The transverse speed of sound of crystals of space group P3m1 and the search for a target value

This part of the report searches 11 crystals of space group P3m1 for one with a transverse speed of sound of 2.842 km/s, within 0.030 km/s, and the transverse speed of sound of each candidate is calculated in turn with rigid-ion Morse in LAMMPS.

The table below lists the known mean atomic mass of all the candidates.

\begin{tabular}{lr}
\hline
candidate & mean atomic mass (u) \\
\hline
Mg4SiGeO8 & 23 \\
MgZn5O6 & 37 \\
MgZnO2 & 30 \\
Zn5CoO6 & 40 \\
MnZnO2 & 38 \\
Mg5CoO6 & 23 \\
Mg4Zn3NiO8 & 30 \\
Zn4SiGeO8 & 35 \\
ZnCoO2 & 39 \\
CaZnO2 & 34 \\
Mg3ZnSiGeO8 & 26 \\
\hline
\end{tabular}

Among crystals of space group P3m1, previous results suggest that when the mean atomic mass is higher, the transverse speed of sound is mostly lower, so this relation was used to select candidates.

The first candidate is CaZnO2, whose transverse speed of sound comes out as 1.533 km/s. Since the result is too low, I chose a crystal with a lower mean atomic mass next, namely Mg4SiGeO8 (23 u), and it gives 3.762 km/s. Because the last result is too high, MgZnO2 was taken next, as its mean atomic mass of 30 u is higher, and the calculation gives 2.838 km/s. Since this result lies within the tolerance, this crystal is the one being looked for, and the search was complete after three runs.